At which biaxial strain in the (001) plane does the maximum zone-centre phonon frequency without LO shift of NbP (I4_1md) reach 391.03 cm⁻¹, within 0.60 cm⁻¹? We answer this with PBEsol calculations in Quantum ESPRESSO. The accessible settings are restricted to -3, -2, -1 and 0 %.

A first calculation at -1 % yields 392.57 cm⁻¹.
Since the result is too high and a single run fixes no direction, -3 % is tried next and gives 406.24 cm⁻¹.
The direction was wrong. On the opposite side, at 0 %, the result is 391.07 cm⁻¹.
With this result within tolerance, the search for 391.03 cm⁻¹ ends.